It is to be determined which of 12 crystals that contain nickel reaches a density of 8.708 g/cm³, with a tolerance of 0.200 g/cm³. The calculations are run one candidate at a time in VASP 6.6.1, with mBEEF.

Known values of mean atomic mass for all candidates are given in the following table.

```
candidate  structure  mean atomic mass (u)
AlNi       CsCl type                    43
CoNi       CsCl type                    59
Ta4NiPt         I422                   163
Al3NiRh2      P4/mmm                    58
VCrNi8          P4/m                    57
GaNi4Ge3       Im-3m                    65
Ta2Al3Ni        R-3m                    84
Al3NiAg2      P4/mmm                    59
Ca2NiPtO6      P-3m1                    43
Al2Ni         P2_1/m                    38
VNi4Mo          Pmmm                    64
VNi2            Immm                    56
```

The candidates were chosen with the help of a trend seen in earlier results for crystals that contain nickel: where the mean atomic mass is higher, the density is mostly higher as well.

For Ta2Al3Ni, the first candidate, a density of 9.676 g/cm³ is calculated. The value lies above the target, and a candidate with a lower mean atomic mass is taken: GaNi4Ge3 (65 u), which gives 8.907 g/cm³. Since the result lies within the tolerance of the target, the search among the crystals is ended here, after two runs.